## Finding a crystal with a given formation energy among crystals of space group Pmmn

Which of 15 crystals of space group Pmmn has a formation energy of -1.1598 eV/atom, within 0.0800 eV/atom? To answer this, PBEsol calculations are run in Quantum ESPRESSO 7.5 on one candidate after another. Earlier calculations give the mean nearest-neighbour distance for each candidate, as shown in the following table.

| candidate | mean nearest-neighbour distance (Å) |
|---|---|
| ZrHfN2 | 2.2508 |
| Zr2CN | 2.2900 |
| Ti2CN | 2.1124 |
| ScGaN2 | 2.1297 |
| InAu3 | 2.9017 |
| Ag3Sn | 2.9119 |
| CaFe2S2O | 2.0746 |
| Nb2O5 | 1.8611 |
| BaSrO4 | 1.8599 |
| HfTiC2 | 2.1943 |
| FeNi | 2.4349 |
| Ta2Se5 | 2.3798 |
| Hf2CN | 2.2589 |
| Cu3Ge | 2.5633 |
| ZrTiGe2 | 2.6439 |

Earlier results for crystals of space group Pmmn indicate that a larger mean nearest-neighbour distance mostly goes together with a higher formation energy. The choice of candidates was based on this. As a starting point, Nb2O5 is calculated, giving a formation energy of -2.7086 eV/atom. This is too low, so a crystal with a larger mean nearest-neighbour distance is tried next: Ta2Se5, whose mean nearest-neighbour distance is 2.3798 Å. It gives -0.3715 eV/atom. The last two results define a straight line that reaches the target at a mean nearest-neighbour distance of about 2.2048 Å. Of the candidates not yet calculated, HfTiC2 (2.1943 Å) is closest, and its result is -0.9315 eV/atom. A linear estimate from the two most recent results places the target near a mean nearest-neighbour distance of 2.1187 Å. Among the crystals left, Ti2CN, with 2.1124 Å, is closest and yields -1.4773 eV/atom. By a linear estimate from the last two runs, the target lies at a mean nearest-neighbour distance of about 2.1600 Å. The calculation for the nearest remaining candidate, ScGaN2 with 2.1297 Å, gives -1.1114 eV/atom. This crystal therefore meets the target of -1.1598 eV/atom, and no further candidates need to be examined.